Adjusting the strain along [100] under uniaxial stress to reach a required transverse strain of MgZnCdO3 (Imm2)

A transverse strain of 0.5 %, within 0.1 %, is targeted for MgZnCdO3 (Imm2) by varying the strain along [100] under uniaxial stress. All runs were made in VASP 6.6.1 with PBE. Runs can only be performed at the following settings: -3, -1.5, +1.5 and +3 %.

A first calculation was made at -3 %, giving 1.0 %. The value so far is too high. Since a crystal that is stretched in one direction usually shrinks across it, the next run uses -1.5 %, which gives 0.5 %. That lies within the tolerance, and no further runs were needed.